# Ti2MnFeO6 (R3): lattice parameter a controlled by pressure

Calculations with PBEsol, carried out in the unnamed code, are used to find the pressure that brings the lattice parameter a of Ti2MnFeO6 (R3) to 5.010 Å, within 0.002 Å. The data cover the settings 0, 1.5, 3 and 4.5 GPa and no others.

The first run, at 4.5 GPa, gives 4.996 Å. It is known that pressure usually shortens the lattice parameters. With the current value too low, the next run uses 1.5 GPa and yields 5.023 Å. The last two runs, joined by a straight line, point to roughly 2.9 GPa. 3 GPa is the closest setting available and yields 5.009 Å. The search is complete after three runs, since the result lies within the tolerance.